At which share of Ga replaced by Al does Nb3Ga3N8 (Pm) have a volume per atom of 13.7 Å³, within 0.1 Å³? The calculations below, done with PBE in VASP 6.6.1, answer this. Runs are possible only at 0, 33.3, 66.7 and 100 %.

The first setting is 0 %. The result is 14.3 Å³.

With the first run at the limit of the range giving a value that was too high, every remaining setting lies on one side of it. Next in line was 33.3 %, which gave 14.1 Å³.

From a straight line through the last two points, the target falls at about 100 %. At 100 %, the nearest setting, the result is 13.7 Å³.

That is close enough to 13.7 Å³, so no further runs are needed.